### Screening films with (110) faces that contain sulfur for a target minimum direct gap

Which of 13 films with (110) faces that contain sulfur has a minimum direct gap of 2.274 eV, within 0.100 eV? To answer this, the minimum direct gap of one candidate after another is calculated with PBE in the unnamed plane-wave code.

The mean nearest-neighbour distance of each candidate is already known from earlier calculations and is listed in the table below.

```
candidate,crystal structure,film,mean nearest-neighbour distance (Å)
Pb2SeS(110),P4mm,12.3 Å,2.804
ZnS(110),zinc blende,15.4 Å,2.322
SnS2(110),I-42d,15.2 Å,2.392
BaS(110),rock salt,6.8 Å,3.134
ReMoTe2S2(110),Imm2,10.2 Å,2.474
BeS(110),zinc blende,8.6 Å,2.062
Li2S(110),antifluorite,6.1 Å,2.406
MgZnCd2S2O2(110),Amm2,3.5 Å,2.033
Ga2Ag2SeS3(110),–,"8 Å, Se at the surface",2.370
TiS2(110),Pca2_1,12.7 Å,2.358
Cd2SeS(110),–,"9 Å, S at the surface",2.549
Pb6Te2SeS3(110),P2/m,7.6 Å,2.803
Pb5Se3S2(110),C2/m,8.2 Å,2.782
```

The search is guided by a trend seen in earlier results for films with (110) faces that contain sulfur, where a larger mean nearest-neighbour distance mostly comes with a smaller minimum direct gap.

We begin with BaS(110), for which the calculation gives 1.237 eV. To raise the value toward the target, we move to a smaller mean nearest-neighbour distance with Pb5Se3S2(110), whose mean nearest-neighbour distance is 2.782 Å. Its result is 1.064 eV. The calculation for Pb5Se3S2(110) did not follow the rule of thumb, as its result lies further from the target. The mean nearest-neighbour distance is thus only a rough guide, and the search proceeds. Since the last result is too low, SnS2(110) is chosen next for its smaller mean nearest-neighbour distance of 2.392 Å. The calculation gives 1.429 eV. The value is below the target. The next candidate therefore has a smaller mean nearest-neighbour distance: MgZnCd2S2O2(110), at 2.033 Å, gives 2.333 eV. The result falls within the tolerance, so this crystal is the one sought, found after four runs.